The aim is to find the strain along [001] under uniaxial stress at which HfSO (P2_13) has a transverse strain of -0.949 %, to within 0.100 %. Calculations were performed with r2SCAN using the unnamed code. Results exist for the settings -3, -1.5, +1.5 and +3 % only. Intermediate settings were not computed.

The first run, at -1.5 %, gives 0.481 %.
As a crystal that is stretched in one direction usually shrinks across it, and the value obtained so far was too high, the search continued with +1.5 %. The result was -0.469 %.
From the last two points, a linear estimate puts the target at roughly +3.0 %. The nearest setting is +3 %, where the result is -0.940 %.
This value lies within the tolerance of the target, and the search stops after three runs.